Calculations with PBE in GPAW 26.7.0 were used to determine the biaxial strain in the (111) plane at which LuAu (CsCl type) attains a mean nearest-neighbour distance of 3.04 Å, within 0.01 Å. Only the settings -3, -2, -1 and 0 % are accessible in the present set of runs.

We started at 0 %, which gives 3.06 Å. At this stage the result was too high. It is known that stretching a crystal usually moves its atoms apart, so -2 % was chosen next, giving 3.02 Å. Linear estimation from the last two results places the target near -1.0 %, so we ran -1 %, which yields 3.04 Å. The target is thus reached at -1 %, with 3.04 Å, after three runs.